The question addressed here is which of 13 crystals of space group Pm has a band gap of 1.69 eV, within 0.10 eV. The band gap is calculated with GLLB-SC in GPAW, one candidate at a time. The crystal structures used here had previously been relaxed with PBE.

The mean atomic mass of each candidate is already known and is listed below.

\begin{tabular}{lr}
\hline
candidate & mean atomic mass (u) \\
\hline
Zn4TeSe2S & 72 \\
AlGa2InP4 & 51 \\
Ge2TeS & 76 \\
YAl3N4 & 28 \\
Si3Ge2SnN8 & 33 \\
Ta3VO10 & 54 \\
Al7InN8 & 26 \\
Al2Ga3In3N8 & 45 \\
HfSi5N8 & 31 \\
AlIn3As2P2 & 73 \\
WSnO5 & 55 \\
Hf2GeN4 & 69 \\
AlGaIn6N8 & 56 \\
\hline
\end{tabular}

Within crystals of space group Pm, earlier results show a smaller band gap mostly accompanying a higher mean atomic mass, which guides the selection.

1. A first calculation for AlIn3As2P2 yields 1.16 eV.
2. With the value too low, Hf2GeN4 is chosen next for its lower mean atomic mass of 69 u. Its result is 2.89 eV.
3. As the value exceeds the target, the next candidate is chosen with a higher mean atomic mass. This is Zn4TeSe2S (72 u), which yields 1.30 eV.

The search ends here without a match. Taken together with the guiding rule, the results so far place the mean atomic mass of the wanted crystal between 69 u and 72 u, yet none of the untried candidates falls in this interval. The closest result, obtained after three runs, was that of Zn4TeSe2S, at 1.30 eV.